# Search among crystals that contain vanadium for a given formation energy

Task: among 8 crystals that contain vanadium, find one with a formation energy of -0.904 eV/atom ± 0.070 eV/atom. Candidates are calculated one by one with PBEsol in VASP 6.6.1. The table below lists the mean nearest-neighbour distance for each candidate, as obtained in earlier calculations.

```
candidate          mean nearest-neighbour distance (Å)
Ta3V3AsP5 (Cm)                                   2.433
Sr2VGaO6 (P4/mmm)                                2.034
VWCN (Pmm2)                                      2.112
Ta3VC2N2 (P3m1)                                  2.184
VW3Si6Ge2 (Cm)                                   2.587
V4N (Pm-3m)                                      2.104
VInO4 (Cmcm)                                     1.780
Zr3V (Fm-3m)                                     2.956
```

Previous results show that, for crystals that contain vanadium, the mean nearest-neighbour distances and formation energies mostly rise together: a larger mean nearest-neighbour distance goes with a higher formation energy. The choice was made accordingly. Starting with Sr2VGaO6, a formation energy of -2.629 eV/atom is obtained. The value falls short of the target. A larger mean nearest-neighbour distance is chosen, that of VW3Si6Ge2 (2.587 Å), giving -0.364 eV/atom. By the linear estimate, the mean nearest-neighbour distance should be about 2.455 Å. Nearest among the remaining crystals: Ta3V3AsP5, 2.433 Å, giving -0.878 eV/atom. This matches the target within the tolerance, and the search ends with this crystal.